Which of 9 films that contain magnesium reaches an electron affinity of 3.078 eV, within 0.100 eV? Each candidate is calculated in turn with rSCAN in VASP. The geometries come from an earlier relaxation with r2SCAN. The band gap of each candidate, known from earlier calculations, is listed below.

| candidate | crystal structure | film | band gap (eV) |
|---|---|---|---|
| CaMg2Sb2(10-11) | P-3m1 | 14.2 Å | 1.2 |
| Mg2Ge(110) | antifluorite | 9.0 Å | 0.5 |
| Mg3Se2S(11-20) | P3m1 | 8.3 Å | 3.4 |
| Mg2Si(311) | antifluorite | 22.9 Å | 0.2 |
| MgSnAs2(110) | I-42d | 10.8 Å | 1.1 |
| Mg5Te3Se2(100) | C2/m | 18.3 Å | 1.6 |
| MgSe(110) | zinc blende | 6.3 Å | 3.1 |
| MgHf2O5(001) | Cmcm | 15.5 Å | 4.2 |
| MgO(001) | rock salt | 8.4 Å | 4.2 |

Among films that contain magnesium, a larger band gap has mostly come with a smaller electron affinity in earlier results, which guides the selection.

1. The search starts with MgHf2O5(001), which gives 1.542 eV.
2. The result is too low, which points to a smaller band gap. The next candidate is therefore Mg5Te3Se2(100), with a band gap of 1.6 eV, and it gives 3.793 eV.
3. Since the result is too high, MgSe(110) is taken next, with its larger band gap of 3.1 eV. It gives 3.098 eV.

The result for MgSe(110), 3.098 eV, lies within the tolerance, and the search ends after three runs.